For Ge3SnTe3Se (Cm), the band gap depends on the biaxial strain in the (001) plane. We look for the setting that gives 0.37 eV, within 0.02 eV, using PBE in GPAW. Not every setting can be computed. The runs are limited to -2, 0, +1 and +2 %.

At -2 %, the starting point, the value comes out as 0.00 eV. The opening run, at one extreme of the settings, fell short of the target. Because of this, only settings on one side are left. We try +1 % next and obtain 0.36 eV. The run at +1 % gives 0.36 eV, which is close enough to 0.37 eV. The search ends after two runs.